The search looks for the strain along [001] under uniaxial stress that brings the volume per atom of GaIn3Sb2AsP (Pmm2) to 30.03 Å³ within 0.01 Å³, using PBE+D3 calculations in SIESTA 5.4.2. Calculations can be run at -3, -2, -1 and 0 % and at no other settings.

The search starts at 0 % with a result of 30.29 Å³. It is known that stretching a crystal usually gives it more volume. As the value so far is too high, −1 % is chosen next and yields 30.20 Å³. The last two runs give a linear estimate of about −2.9 %, so the next run is at −3 %, the nearest available setting. It gives 30.03 Å³. That is close enough to 30.03 Å³, and no further runs are made.